# Finding the biaxial strain in the (001) plane that gives BaMoO4 (I4_1/a) a chosen volume per atom

The aim is to find the biaxial strain in the (001) plane that gives BaMoO4 (I4_1/a) a volume per atom of 16.34 Å³, to within 0.05 Å³. Runs with PBEsol in VASP 6.6.1 settle the question. Runs are available only at the following settings: -3, -1.5, 0, +1.5 and +3 %.

The first run, at +3 %, gives 16.81 Å³. Going to +1.5 % is the natural next step, because the value is too high and stretching a crystal usually gives it more volume. The run at +1.5 % gives 16.57 Å³.

Drawing a straight line through the last two results puts the target near +0.1 %. The closest setting on offer is 0 %, and it gives 16.33 Å³. That falls within the tolerance, which completes the search in three runs.

For reference, here are all the runs described above, in the order they were carried out.

| strain (%) | volume per atom (Å³) |
|---|---|
| 3 | 16.81 |
| 1.5 | 16.57 |
| 0 | 16.33 |